# Finding a crystal with a given formation energy among crystals that contain tin

Our goal is a crystal with a formation energy of -2.3463 eV/atom, allowing 0.0900 eV/atom either way. There are 14 crystals that contain tin to choose from, and each calculation, done with SevenNet-0 in SevenNet 0.13.0, covers one of them.

We start from the volume per atom of the candidates, which earlier calculations provide:

```
candidate            volume per atom (Å³)
MgCdSn2O4 (P3m1)                     17.1
MgSn2Pb2Te2Se3 (Cm)                  29.6
In6IrSn2O8 (Fm-3m)                   16.7
Cs2RbSn3Br9 (P-3m1)                  40.7
Zr2TiSnO8 (I-4m2)                    13.2
SiGe4Sn3 (R3)                        25.5
Cu2ZnSnS4 (I-42m)                    20.4
CaSnO3 (R-3)                         13.9
AlCu6Sn (Pmm2)                       13.4
Sn4Se3S (Pm-3m)                      27.1
ScTaSn2O6 (Pmm2)                     14.2
La2FeMoSn2 (P-4m2)                   25.5
BaRu2SnO6 (Imm2)                     13.3
SnO2 (C2/c)                          16.7
```

To choose the next candidate, we use a trend from earlier results for crystals that contain tin: where the volume per atom is larger, the formation energy is mostly higher too.

1. The first candidate is La2FeMoSn2. Its formation energy comes out as -0.3156 eV/atom.
2. Too high a result points to a smaller volume per atom, and Zr2TiSnO8, at 13.2 Å³, is calculated next, yielding -2.7123 eV/atom.
3. Drawing a straight line through the last two points, we expect the target near a volume per atom of 15.1 Å³. The closest candidate left is ScTaSn2O6, at 14.2 Å³. Its result is -2.3529 eV/atom.

This crystal fits the target, and the search is done.